Which strain along [100] under uniaxial stress brings the density of ZrHfN2 (P4/mmm) to 10.473 g/cm³, within 0.009 g/cm³? The answer is sought with rev-vdW-DF2 in CP2K 2026.2. Calculations are available only at the following settings: -2, -1, 0, +1 and +2 %.

Starting at 0 %, the run gives 10.448 g/cm³.

The value so far is too low. Since stretching a crystal usually lowers its density, the next run moves to −2 %, which gives 10.540 g/cm³.

The linear estimate from the last two runs is about −0.5 %. We take −1 %, the nearest setting available, and obtain 10.493 g/cm³.

The search ends without a match. Settings −1 % and 0 % are neighbours, and their results enclose the target of 10.473 g/cm³, yet both miss the tolerance. Closest is −1 % at 10.493 g/cm³. Linear interpolation places the target near −0.6 %.